Among 12 crystals of three elements, which one has a shear modulus of 34 GPa? The tolerance is 1 GPa. Candidates are calculated one after another with r2SCAN in GPAW.

For each candidate, the formation energy is already available from earlier calculations. These values are collected in the following table.

```
candidate  structure  formation energy (eV/atom)
Ca3SiS          Imma                       -1.15
MgGeP2         I-42d                       -0.41
Al3GaRu2          C2                       -0.69
Mg4SiGe       P4/mmm                       -0.27
Cs2PtI6        Fm-3m                       -1.14
Pt2SeS        P4/mmm                       -0.04
NaCuS         P4/nmm                       -0.78
ZnCdTe2         P3m1                       -0.54
Pb4SeS3         Pmmm                       -0.68
GaAuTe2        I-42d                       -0.29
AlIn2As3       I-4m2                       -0.46
Ca3AsI3        Pm-3m                       -1.78
```

Within crystals of three elements, the formation energies and shear moduli from earlier results mostly rise together. A higher formation energy thus points to a higher shear modulus. This guides which candidate is tried next.

1. The first candidate is Ca3AsI3. Its shear modulus comes out as 21 GPa.
2. Too low, so we move to a higher formation energy. The candidate is Cs2PtI6, at -1.14 eV/atom. The calculation yields 6 GPa.
3. Contrary to expectation, Cs2PtI6 moved the result away from the target. The formation energy is only a rough guide. Because the last result is too low, Pb4SeS3 was taken next, as its formation energy of -0.68 eV/atom is higher, and the calculation gives 31 GPa.
4. The value is below the target. The next candidate needs a higher formation energy. ZnCdTe2 has -0.54 eV/atom and gives 18 GPa.
5. Against the trend, ZnCdTe2 gives a result further from the target. The search goes on, with formation energy as a guide but not a rule. Since the value was too low, the next candidate needed a higher formation energy. We took Mg4SiGe (-0.27 eV/atom), which gave 51 GPa.
6. The target is estimated at a formation energy of about -0.41 eV/atom by a straight line through the last two points, and MgGeP2, with -0.41 eV/atom, is the closest remaining choice. It gives 35 GPa.

This matches the target of 34 GPa within the tolerance. It is the crystal that was sought.